# Crystals that contain cadmium: looking for a chosen band gap

The question now is which of 13 crystals that contain cadmium has a band gap of 0.6 eV, to within 0.1 eV. I calculate the band gap with PBE in FLEUR MaX-R8.1, one candidate at a time.

The table below lists the mean atomic mass of each candidate, which is already known.

<table>
<tr><th>candidate</th><th>structure</th><th>mean atomic mass (u)</th></tr>
<tr><td>MnCdTe2</td><td>P3m1</td><td>105.6</td></tr>
<tr><td>RbCd4As3</td><td>R-3m</td><td>95.0</td></tr>
<tr><td>CdPbSeS</td><td>P3m1</td><td>107.7</td></tr>
<tr><td>Mg6ZnCd3O10</td><td>Pm</td><td>35.4</td></tr>
<tr><td>CdNiPCl</td><td>I-4m2</td><td>59.4</td></tr>
<tr><td>CdZnS2</td><td>P-4m2</td><td>60.5</td></tr>
<tr><td>Cd3SeS2</td><td>P-3m1</td><td>80.1</td></tr>
<tr><td>Cd2HgSeS2</td><td>P3m1</td><td>94.8</td></tr>
<tr><td>Ti2ZnCdSe2C2</td><td>Pmm2</td><td>56.9</td></tr>
<tr><td>ZnCdSeS</td><td>R3m</td><td>72.2</td></tr>
<tr><td>MgCdS2</td><td>R3m</td><td>50.2</td></tr>
<tr><td>Li6CdCl8</td><td>Fm-3m</td><td>29.2</td></tr>
<tr><td>Hf2Cd</td><td>I4/mmm</td><td>156.5</td></tr>
</table>

Earlier results tell me that, for crystals that contain cadmium, the band gap mostly goes down when the mean atomic mass goes up. This guides which candidate I try next.

My first choice is Hf2Cd, with a result of 0.0 eV.

The value falls short, so I look for a lower mean atomic mass and pick CdPbSeS, at 107.7 u. Its result is 0.6 eV.

That meets the target 0.6 eV within the tolerance, so the search ends with this crystal.